# Selection of crystals that contain arsenic by refractive index

The question was which of 15 crystals that contain arsenic had a refractive index of 2.49, within 0.03. It was answered by PBEsol calculations in the unnamed code, one candidate after another. The table below lists the band gap of the candidates, taken from earlier calculations.

```
candidate,band gap (eV)
Al4AsP3 (Amm2),1.2
Al3Ga2As5 (C2),1.3
Al5Sb4As (I-4),1.1
Al4As3P (Pm),1.6
AlB5As2P4 (Cm),0.6
Al3AsP2 (Imm2),1.3
Al4GaAs5 (I-4),1.3
Al5InAs6 (C222),1.4
B4As3P (Cm),0.9
Al7As6P (R3m),1.3
B3As2N (Cmc2_1),1.6
B4AsP3 (Cm),0.9
Ba2TaAsO6 (Fm-3m),2.2
RbLuAsI (R3m),1.9
Al5GaAs3P3 (Cm),1.3
```

Among crystals that contain arsenic, a larger band gap mostly went with a lower refractive index in earlier results, and the search made use of this. The first candidate was B4AsP3, with a refractive index of 3.07. Since the value was too high, Al4As3P was calculated next, as its band gap of 1.6 eV was larger. The result was 3.04. The value exceeded the target, so the search moved to a larger band gap, taking Ba2TaAsO6 (2.2 eV). It gave 2.49. The search ended here, since this crystal was the one being looked for.